The question is which of 10 crystals of the CsCl type has a volume per atom of 18.03 Å³, within 1.00 Å³. The volume per atom is calculated with revPBE+D4 in the unnamed code, one candidate at a time. For each candidate the mean atomic mass is already available:

```
candidate  mean atomic mass (u)
TlBr                      142.1
TiCo                       53.4
PbTe                      167.4
OsSi                      109.2
LiO                        11.5
InPd                      110.6
AlNi                       42.8
AlRu                       64.0
CsI                       129.9
NaCl                       29.2
```

Looking at earlier results for crystals of the CsCl type, the ones with a higher mean atomic mass mostly show a larger volume per atom, so the mean atomic mass serves as a guide in the choice. Starting with TiCo, the result is 13.06 Å³. To bring the value up, the next candidate needs a higher mean atomic mass. That is AlRu, with 64.0 u, which gives 13.13 Å³. The result is below the target, so I moved to a crystal with a higher mean atomic mass, namely InPd (110.6 u). That gives 17.45 Å³. So this crystal is the one, found after three runs.